The question is which pressure brings the density of GaInHgSe4 (Aem2) to 6.346 g/cm³ within 0.020 g/cm³. It is answered by runs with PBEsol in GPAW. Runs are possible only at 0, 0.5, 1 and 2 GPa.

At 0 GPa, the first calculation gives 6.267 g/cm³. So far the value is too low. It is known that pressure raises the density. This points to 1 GPa as the next setting. The result is 6.438 g/cm³. The linear estimate from the last two runs is about 0.46 GPa. The next run uses the nearest available setting, 0.5 GPa, and gives 6.356 g/cm³. This is within the tolerance of the target. The search ends with three runs in total.